On the biaxial strain in the (10-10) plane required for a given minimum direct gap of SiO2 (P6_222)

The task is to find the biaxial strain in the (10-10) plane at which the minimum direct gap of SiO2 (P6_222) reaches 6.45 eV, within 0.01 eV. This is answered by calculations with r2SCAN in GPAW. Only the settings -1.2, 0, +1.2 and +2.4 % are available for the runs.

The first run, at 0 %, gives 6.55 eV.

This exceeds the target. To learn which way to go, a second run is made at -1.2 %, which gives 6.61 eV.

The straight line through the two most recent results meets the target at roughly +2.0 %. At +2.4 %, the nearest setting available, the result is 6.33 eV.

Taking the last two runs and assuming a straight line, the target is expected near +0.9 %. The nearest possible setting is +1.2 %, and it gives 6.46 eV.

This is within the tolerance, and the search ends here.